Searching over the uniaxial strain along z for a wanted pressure in CuI (zinc blende)

The target for CuI (zinc blende) is a pressure of -0.6 GPa, within 0.1 GPa. The setting to find is the uniaxial strain along z, and LDA calculations in the unnamed code are used for it. Keep in mind that runs are restricted to -1, +0.5, +1 and +2 %.

We start at +0.5 % and get -0.3 GPa. We are too high at the moment. Since stretching a crystal lowers the pressure in it, +1 % is the sensible next step. It comes out at -0.6 GPa. That matches -0.6 GPa within the tolerance, so no more runs are needed.